**Finding the pressure that gives SiH9C3Cl (P2_1/m) the volume per atom we want**

Our task is to find the pressure at which SiH9C3Cl (P2_1/m) has a volume per atom of 8.691 Å³, within 0.200 Å³. We shall do this by running r2SCAN+D3(BJ)-ATM calculations in the unnamed code. We are limited to a fixed set of settings here, namely 0, 2, 4 and 8 GPa, so no other values can be chosen.

A first run at 0 GPa returns 10.977 Å³.

At the moment the value is too high. It helps to recall that pressure lowers the volume per atom. Following this, we choose 4 GPa, and the result is 8.618 Å³. This is near enough to 8.691 Å³, so we stop after two runs.